Screening crystals that contain lithium by volume per atom

Which of 12 crystals that contain lithium has a volume per atom of 10.810 Å³, within 0.700 Å³? Candidates are calculated one by one with MACE-MPA-0 in MACE 0.3.16.

Candidates with their known mean atomic mass:

```
candidate,structure,mean atomic mass (u)
LiNbO3,R3c,30
Li9Sn4,P6_3/mmc,41
Li3TaO4,Pmn2_1,33
Li2AgAs,Cmcm,49
Li2LaNdO4,I-4m2,45
KLiTe2H2,Pm,51
LiMgN,Pnma,15
LiPd2Ge,Heusler,73
LiCuBi2S6,R3,68
LiGaPb2O6,P-31m,59
LiY3Te2S3,P-62m,69
Li2NbOsN6,R-3,38
```

The choice follows a trend seen before in crystals that contain lithium. A higher mean atomic mass there mostly means a larger volume per atom.

1. Starting point LiPd2Ge, result 14.214 Å³.
2. Result too high. Next candidate LiY3Te2S3, mean atomic mass 69 u, lower than before. Result 39.250 Å³.
3. Against expectation, LiY3Te2S3 lands further from the target. So mean atomic mass is not the only factor. Result too high. Next candidate LiMgN, mean atomic mass 15 u, lower than before. Result 10.623 Å³.

Match found after three runs: this is the crystal that was sought.